One candidate at a time, the surface energy of 15 films with (10-10) faces that contain nitrogen is calculated with PBEsol in GPAW 26.7.0 until one comes to 2.901 J/m², within 0.060 J/m². The mean nearest-neighbour distance of each candidate is known from previous calculations:

```
candidate          crystal structure    film  mean nearest-neighbour distance (Å)
Zr2HfN3(10-10)                 P-3m1   8.3 Å                                2.141
NbN(10-10)                 NiAs type   7.7 Å                                2.134
MoN(10-10)                 NiAs type   7.5 Å                                2.106
WN(10-10)                   wurtzite   5.0 Å                                1.906
Sc5AlN6(10-10)                  P31m   5.4 Å                                2.014
Ta2NbN3(10-10)                 P-62m  13.5 Å                                2.045
ScInN2(10-10)                   R-3m   4.7 Å                                2.094
Hf2TiN3(10-10)                 P-3m1   5.4 Å                                2.022
TaN(10-10)                     P-62m  16.5 Å                                2.077
TaMoN2(10-10)                  P-3m1   7.5 Å                                2.122
Nb2CN(10-10)                   P-3m1   7.8 Å                                2.141
BN(10-10)                   wurtzite   6.6 Å                                1.417
Sc2Al3InN6(10-10)               P31m   4.9 Å                                1.902
ZrCdN2(10-10)                   R-3m   5.7 Å                                2.024
AlN(10-10)                  wurtzite  10.8 Å                                1.846
```

For films with (10-10) faces that contain nitrogen, previous results link a larger mean nearest-neighbour distance to a higher surface energy in most cases, which informs the next choice.

The first candidate is WN(10-10), with a calculated surface energy of 1.411 J/m². Since the value is below the target, a candidate with a larger mean nearest-neighbour distance follows: Zr2HfN3(10-10), at 2.141 Å. Result: 2.887 J/m². This is the crystal sought, and the search ends.